Exercise: which of 12 crystals that contain zirconium has a transverse speed of sound of 3.69 km/s, within 0.08 km/s? The transverse speed of sound is calculated one candidate at a time with PET-OMAD-S in UPET.

Known values of the mean atomic mass for the candidates are as follows.

| candidate | mean atomic mass (u) |
|---|---|
| Zr2HfC3 (I4/mmm) | 66 |
| PbZrO3 (cubic perovskite) | 69 |
| ZrHfTiN3 (P-6m2) | 60 |
| ZrNiSi (Pnma) | 59 |
| Zr2Ti3N5 (C2/m) | 40 |
| ZrTiC2 (P4/mmm) | 41 |
| ZrMo5N6 (C2/m) | 55 |
| Zr2Ti2CN3 (R3m) | 42 |
| Zr2TaNbN4 (P2_1/m) | 64 |
| ZrCdO3 (R-3) | 50 |
| ZrB2 (P6/mmm) | 38 |
| ZrTiVN3 (P-3m1) | 39 |

In earlier results for crystals that contain zirconium, crystals with a higher mean atomic mass mostly have a lower transverse speed of sound. This rule, which applies to crystals that contain zirconium, directs the search.

We begin with Zr2Ti2CN3 and obtain 4.81 km/s. The value exceeds the target, so the choice moves to a higher mean atomic mass. ZrNiSi (59 u) gives 3.74 km/s. Since this agrees with the target 3.69 km/s, the crystal sought has been found.